Runs in MACE with MACE-MPA-0 are used to find the biaxial strain in the (11-20) plane at which the density of Si2C3 (R3m) comes to 3.271 g/cm³, to within 0.007 g/cm³. Runs are possible only at -3, -2, -1 and 0 %.

A first run is made at 0 %. It gives 3.126 g/cm³. So far the result is too low. It is known that stretching a crystal usually lowers its density. The search therefore moves to -1 %, which gives 3.174 g/cm³. Drawing a straight line through the last two results puts the target near -3.0 %. At -3 %, the nearest available, the value is 3.270 g/cm³. That meets the target of 3.271 g/cm³ within the tolerance, so no further runs are needed.